Choice of the strain along the line at right angles to a shortest lattice vector under uniaxial stress for a wanted ionisation energy in CuI (single layer)

The strain along the line at right angles to a shortest lattice vector under uniaxial stress is sought at which the ionisation energy of CuI (single layer) reaches 4.699 eV, within 0.004 eV. This is answered by calculations with PBE in ABINIT 10.8.3. Only the settings -3, -1.5, 0, +1.5 and +3 % are available for runs.

The first run is made at 0 %. It gives 4.768 eV.

This result is too high. To find the direction, a second run is needed. At -3 %, it gives 4.696 eV. The target of 4.699 eV is therefore reached within the tolerance. The search stops here.